## Selecting from point defects in crystals that contain gallium on the basis of maximum gap near the Fermi level

Among 8 point defects in crystals that contain gallium, we seek one with a maximum gap near the Fermi level of 1.42 eV to within 0.03 eV, calculating the maximum gap near the Fermi level with PBEsol in VASP 6.6.1 for one candidate at a time.

The table below gives the distance to the site's neighbours of each candidate, taken from previous calculations.

| candidate | crystal structure | defect | mean distance to neighbours (Å) |
|---|---|---|---|
| AlGaInP3 | P3m1 | Zn-doped, cell of 24 atoms | 2.364 |
| GaInN2 | Cm | 16.7% Cd | 2.204 |
| ScAlGa2N4 | P-42m | 12.5% C | 2.020 |
| Al2GaN3 | Cm | Sc-doped, cell of 36 atoms | 2.051 |
| Al2GaInN4 | Pm | Sn-doped, cell of 32 atoms | 2.128 |
| AlGaO3 | Cm | 25% Pb | 2.136 |
| GaInP2 | R3m | Ti-doped, cell of 28 atoms | 2.388 |
| Ga2O3 | R-3c | 25% Cd | 2.252 |

Among point defects in crystals that contain gallium, previous calculations show that a larger distance to the site's neighbours generally accompanies a smaller maximum gap near the Fermi level. The selection is informed by this correlation.

1. The search starts with GaInN2 with 16.7% Cd, yielding 0.24 eV.
2. As this falls short of the target, a crystal with a smaller distance to the site's neighbours is chosen next: ScAlGa2N4 with 12.5% C, with 2.020 Å, which gives 1.46 eV.
3. A linear estimate based on the two latest results gives a distance to the site's neighbours of about 2.026 Å. The closest remaining crystal, Sc-doped Al2GaN3 (2.051 Å), yields 3.17 eV.
4. Sc-doped Al2GaN3 does not follow the expected trend, as its result lies further from the target. Evidently the distance to the site's neighbours is not decisive on its own, and further candidates are calculated. With the value too high, a larger distance to the site's neighbours is sought, and AlGaO3 with 25% Pb (2.136 Å) is selected. It returns 1.43 eV.

Agreement with 1.42 eV is achieved within the tolerance, identifying this crystal as the one sought.